This brief looks among 9 films that contain oxygen for one with a minimum direct gap of 4.244 eV, with a tolerance of 0.100 eV. Runs use PBEsol in VASP, one candidate at a time. Known mean nearest-neighbour distances from earlier calculations, one per candidate:

<table>
<tr><th>candidate</th><th>crystal structure</th><th>film</th><th>mean nearest-neighbour distance (Å)</th></tr>
<tr><td>ZrO2(100)</td><td>P4_2/nmc</td><td>9.0 Å</td><td>2.056</td></tr>
<tr><td>Mg2SiO4(010)</td><td>Pbam</td><td>8.8 Å</td><td>1.839</td></tr>
<tr><td>Mg2ZnSnO4(110)</td><td>–</td><td>8 Å, Sn at the surface</td><td>2.105</td></tr>
<tr><td>SnO2(001)</td><td>Fd-3m</td><td>9.0 Å</td><td>2.078</td></tr>
<tr><td>Y2O3(010)</td><td>Pccn</td><td>18.2 Å</td><td>2.154</td></tr>
<tr><td>ScInO3(100)</td><td>C2/m</td><td>23.0 Å</td><td>2.049</td></tr>
<tr><td>LaMg2TaO6(11-20)</td><td>R-3</td><td>5.6 Å</td><td>1.932</td></tr>
<tr><td>ZnCdO2(11-20)</td><td>R3m</td><td>5.0 Å</td><td>1.947</td></tr>
<tr><td>Na2SO4(010)</td><td>Fddd</td><td>7.3 Å</td><td>1.719</td></tr>
</table>

For films that contain oxygen, earlier results show mean nearest-neighbour distance and minimum direct gap mostly moving in opposite directions: a larger mean nearest-neighbour distance usually means a smaller minimum direct gap. I pick candidates accordingly.

The first candidate is LaMg2TaO6(11-20), and its minimum direct gap comes out as 3.451 eV. Too low. I pick Mg2SiO4(010), with a smaller mean nearest-neighbour distance of 1.839 Å, and get 3.622 eV. Since the value falls short, I move to a smaller mean nearest-neighbour distance and choose Na2SO4(010) (1.719 Å). The result is 4.303 eV. That puts it within the tolerance of the target, so this is the crystal sought, found after three runs.